Finding the share of As replaced by P that gives FeAs2 (Pnnm) a chosen lattice parameter b

At which share of As replaced by P does the lattice parameter b of FeAs2 (Pnnm) reach 5.964 Å, within 0.004 Å? Calculations with PBE in GPAW 26.7.0 answer this. Runs are possible at 0, 6.25, 12.5 and 25 %, and not at any setting in between.

The search starts at 25 %, with a result of 5.921 Å. The first run used a setting at one end of the available range, and its result was too low. Only settings on one side of it remain, so the next run uses 6.25 %, which gives 5.981 Å.

The last two results, joined by a straight line, reach the target at about 11.6 %. A run at 12.5 %, the nearest setting, gives 5.962 Å. Since this falls within the tolerance, the search is complete after three runs.